Target: a density of 4.38 g/cm³ ± 0.03 g/cm³ for CaY2Te4 (P2/m). Setting varied: share of Te replaced by Se. Method: PET-OMat-S in UPET. Runs are available only at 0, 25, 50, 75 and 100 %.

The first run, at 25 %, gives 4.88 g/cm³. The value exceeds the target. With a single point the direction is unknown, so the next run is at 75 %, giving 4.54 g/cm³. The last two results, joined by a straight line, point to about 99 %. We run the nearest available setting, 100 %, and obtain 4.40 g/cm³. The result matches the target of 4.38 g/cm³ within the tolerance, so the search stops after three runs.